On the dependence of the in-plane stress of WMo2 (Fmmm) on biaxial strain in the (100) plane

This section determines the biaxial strain in the (100) plane at which WMo2 (Fmmm) attains an in-plane stress of -10.7 GPa, within 1.0 GPa, using PBE calculations carried out in VASP. Calculations are available at -2, -1, +1 and +2 % and at no other settings.

A first calculation is made at +2 % and returns 10.1 GPa. It is known that more stretching needs more tensile stress. Given a value that is too high, the search turns to -1 %, where the result is -5.4 GPa. Drawing a straight line through the two latest points, one expects the target at roughly -2.0 %. At -2 %, the nearest setting available, the calculation gives -11.1 GPa. Since this falls within the tolerance, the search is complete.